From a set of 8 films with (110) faces that contain oxygen, a crystal with an ionisation energy of 7.555 eV, within 0.100 eV, is to be found by successive PBE calculations with VASP 6.6.1. The following table lists the candidates together with their mean nearest-neighbour distance, taken from earlier calculations.

```
candidate     crystal structure                    film  mean nearest-neighbour distance (Å)
AgBiO2(110)              Pmc2_1                   3.5 Å                                2.113
TaBiO4(110)            I4_1/amd                  10.6 Å                                1.937
MgZnO2(110)              P4/mmm                   6.4 Å                                2.131
Y2Si2O7(110)                  –  11 Å, O at the surface                                1.749
SiO2(110)                   I-4                   6.3 Å                                1.589
SnO2(110)                 I-42d                   8.3 Å                                1.966
Mg2SO(110)               P4/mmm                   9.7 Å                                2.239
ScPO4(110)             I4_1/amd                   9.4 Å                                1.654
```

In previous results for films with (110) faces that contain oxygen, the mean nearest-neighbour distance and the ionisation energy tend to move in opposite directions, so a larger mean nearest-neighbour distance is taken to indicate a lower ionisation energy when candidates are selected.

For AgBiO2(110), chosen as the starting candidate, the ionisation energy is found to be 3.936 eV.

Since this result is too low, a crystal with a smaller mean nearest-neighbour distance is selected next: SiO2(110), with 1.589 Å, which gives 8.128 eV.

From a straight line through the two most recent results, a mean nearest-neighbour distance of about 1.661 Å is expected to meet the target. ScPO4(110) (1.654 Å) comes closest among those left and gives 7.845 eV.

Taking a straight line through the preceding two results, a mean nearest-neighbour distance near 1.721 Å is predicted. Among the remaining crystals, Y2Si2O7(110) (1.749 Å) is nearest and yields 6.307 eV.

The search was concluded without a match. Based on the results obtained and the selection rule applied, the sought crystal is expected to have a mean nearest-neighbour distance between 1.654 Å and 1.749 Å, but no untried candidate falls within this interval. The closest result, 7.845 eV, was obtained for ScPO4(110).